Search for a target band gap among crystals that contain nitrogen

The search seeks, among 11 crystals that contain nitrogen, one with a band gap of 2.33 eV to within 0.09 eV, calculating each candidate in turn with AM05 in VASP. All structures are those obtained by prior relaxation with PBE.

The table lists the known mean atomic mass of every candidate.

| candidate | structure | mean atomic mass (u) |
|---|---|---|
| ScAl2Ga2InN6 | Cm | 36.44 |
| AlIn2N3 | P3m1 | 49.77 |
| Ta4NbVC2N4 | P3m1 | 78.97 |
| GaIn3N4 | Cm | 58.78 |
| SiC2N4 | Cc | 15.45 |
| HfTiN2 | P-3m1 | 63.59 |
| AlN | wurtzite | 20.49 |
| ZnGeN2 | Pna2_1 | 41.51 |
| TiNbCN | P3m1 | 41.70 |
| SiGe5N8 | Pm | 35.95 |
| Fe3N | P6_322 | 45.39 |

In earlier results for crystals that contain nitrogen, those with a higher mean atomic mass mostly showed a smaller band gap. Candidates are chosen with this in mind. For HfTiN2, the first candidate, the band gap comes out as 0.00 eV. Too low, so the search turns to a lower mean atomic mass, choosing SiGe5N8 (35.95 u), which gives 2.31 eV. This crystal is therefore the one sought, and the search ends.